**Target density for TaNbO5 (Pmn2_1): search over biaxial strain in the (001) plane**

For TaNbO5 (Pmn2_1), the biaxial strain in the (001) plane giving a density of 6.08 g/cm³ within 0.02 g/cm³ is located by calculations with LDA in VASP. Calculations are available only at the following settings: -3, -1.5, 0, +1.5 and +3 %.

A first calculation at 0 % gives 6.18 g/cm³.

It is known that stretching a crystal usually lowers its density. As the value was too high, the search moved to +3 %, and the result was 5.97 g/cm³.

From a straight line through the two latest runs, the target lies at about +1.4 %. The nearest setting available is +1.5 %. It gives 6.08 g/cm³.

This is within the tolerance, and the search was stopped after three runs.